This search looks for the biaxial strain in the (001) plane at which the volume per atom of NaSb (P4/mmm) comes to 25.106 Å³, within 0.060 Å³, using PBEsol in SIESTA. Only the settings -1, 0, +1 and +2 % are available for runs.

Starting at +2 %, the calculation gives 26.399 Å³.

Because stretching a crystal usually gives it more volume, a result that is too high points to +1 % as the next setting. That run gives 25.972 Å³.

A straight line through the two latest results meets the target near -1.0 %, so the next run uses -1 % and returns 25.121 Å³.

This lies within the tolerance of the target, so the search ends here.